This part asks at which biaxial strain in the (0001) plane the band gap of AlGaCu2O4 (P-3m1) comes to 1.674 eV, with a tolerance of 0.007 eV. To answer this, calculations were run with SCAN in GPAW 26.7.0. For the relaxation of the crystal structures, PBEsol was used, a different method from the one behind these values. Only a fixed set of settings is available for the runs, namely -1.2, 0, +1.2 and +2.4 %.

The value at 0 %, the first setting tried, is 1.636 eV.

Because the result is too low and the direction is not yet known, a second run is made at +2.4 %. This gives 1.530 eV.

The last two results suggest, using a straight line, that the target lies at about -0.9 %. The run at -1.2 %, the nearest available setting, gives 1.672 eV.

The run at -1.2 % gives 1.672 eV, which is close enough to 1.674 eV. This took three runs.